Using PET-OMat-S in UPET, we look for the biaxial strain in the (0001) plane at which NbN (NiAs type) has a minimum optical phonon frequency of 186.03 cm⁻¹, give or take 1.00 cm⁻¹. The workflow supports runs at -1, -0.5, 0, +0.5 and +1 % and at no other settings.

We start at +1 %, which gives 174.51 cm⁻¹. A first run at the outermost setting gave a value that was too low. The only way to go from there is toward the other end, so we tried 0 % next and got 184.02 cm⁻¹. The last step helped but did not go far enough, so we move on to -0.5 %. The result there is 188.80 cm⁻¹. Between -0.5 % and 0 % the result crosses the target of 186.03 cm⁻¹, but there is no setting between them to try, and neither result is within the tolerance. The best we have is 0 %, at 184.02 cm⁻¹. A linear estimate puts the crossing near -0.21 %.